For YScGa4N6 (Cm), the biaxial strain in the (100) plane was sought at which the strain normal to the plane equalled -0.8 % to within 0.2 %. The runs used PBEsol in VASP 6.6.1. The workflow allowed runs at -1.6, -0.8, +0.8 and +1.6 % and at no other settings.

The first run, at +1.6 %, gave -1.6 %. The run left the value too low. As a crystal that is stretched in a plane usually gets thinner across it, the setting was moved to -0.8 %, and the result was 0.8 %.

The last two runs, joined by a straight line, pointed to about +0.80 %. At +0.8 %, the closest available setting, the result was -0.8 %. With the result within the tolerance around the target of -0.8 %, the search was complete after three runs.